**Finding the biaxial strain in the (001) plane at which ZrHfO4 (P-4m2) reaches a target volume per atom**

At which biaxial strain in the (001) plane does the volume per atom of ZrHfO4 (P-4m2) reach 11.27 Å³, within 0.03 Å³? This section answers the question with PBE calculations in Quantum ESPRESSO. Calculations are available only at -1, 0, +1 and +2 %.

A first calculation at 0 % yields 11.44 Å³. So far the value is too high. It is known that stretching a crystal usually gives it more volume. The next run accordingly used -1 % and obtained 11.26 Å³. The target of 11.27 Å³ is met at -1 %, where the value is 11.26 Å³. The search required two runs. By interpolation between the runs, the setting for exactly 11.27 Å³ is about -0.94 %.